Screening crystals that contain ruthenium for a target mean nearest-neighbour distance

Out of 8 crystals that contain ruthenium, we want the one with a mean nearest-neighbour distance of 2.3484 Å, within 0.0200 Å. Calculations use PBEsol in VASP and treat one candidate at a time.

The table lists the mean atomic mass of the candidates, which is known in advance.

\begin{tabular}{lr}
\hline
candidate & mean atomic mass (u) \\
\hline
Na2RuO3 (C2/m) & 32.51 \\
CoRu (P4/nmm) & 80.00 \\
Ba4TaNbRu2O12 (I4/mmm) & 60.87 \\
Ru4SiPb3 (R3) & 131.75 \\
Fe3Ru (Imm2) & 67.15 \\
Lu2CoRuC2 (Pmmm) & 88.99 \\
LuRu3B2 (P6/mmm) & 83.30 \\
GdRu2 (cubic Laves) & 119.80 \\
\hline
\end{tabular}

Earlier results for crystals that contain ruthenium show that those with a higher mean atomic mass mostly have a larger mean nearest-neighbour distance. We use this to decide which candidate to try next.

Our first candidate, CoRu, gives 2.4905 Å.

The value exceeds the target, so Fe3Ru, with a lower mean atomic mass of 67.15 u, comes next and gives 2.4288 Å.

The linear estimate through the last two points is a mean atomic mass of about 50.41 u. We calculate Ba4TaNbRu2O12, whose mean atomic mass of 60.87 u is closest, and get 2.1463 Å.

After three runs, we can close the search without a hit. The results and the guiding rule place the wanted mean atomic mass between 60.87 u and 67.15 u, and no remaining candidate lies there. The nearest value we found belongs to Fe3Ru, with 2.4288 Å.